For ZnCoPdPt (Pmm2), the strain normal to the plane depends on biaxial strain in the (100) plane. Which value gives -0.632 %, within 0.200 %? SevenNet-l3i5 calculations in SevenNet 0.13.0 decide. For this search, the available settings are -2, -1, +1 and +2 %. Values in between cannot be calculated.

The search begins at -2 %, with a result of 1.971 %. Our value is too high. Because a crystal that is stretched in a plane usually gets thinner across it, the search moves toward +1 %. That run gives -0.746 %. This is within the tolerance. The search ends.